Which of 10 crystals of space group Pn-3m comes to an elastic constant C12 of 11.46 GPa, give or take 2.00 GPa? To find out, PET-OMAD-S calculations in UPET 0.3.1 are run for one candidate at a time. For each candidate the volume per atom is already known from earlier calculations, and these values are collected in the following table.

| candidate | volume per atom (Å³) |
|---|---|
| Cd3Sb2 | 30.03 |
| Ag2O | 17.42 |
| Mg3Bi2 | 30.96 |
| Cu2Se | 22.62 |
| In2O | 21.44 |
| Cu2O | 12.57 |
| Au2Se | 27.69 |
| Hg3As2 | 26.46 |
| Na2O | 20.79 |
| Na2Se | 40.43 |

Among crystals of space group Pn-3m, a larger volume per atom has generally gone together with a lower elastic constant C12 in earlier results, which helps to decide which candidate to try.

Starting with Au2Se, the calculation gives 67.79 GPa. Since the result lies above the target, the next candidate should have a larger volume per atom. The crystal Na2Se, with 40.43 Å³, gives 10.61 GPa. The result lies within the allowed deviation from the target, and this crystal ends the search.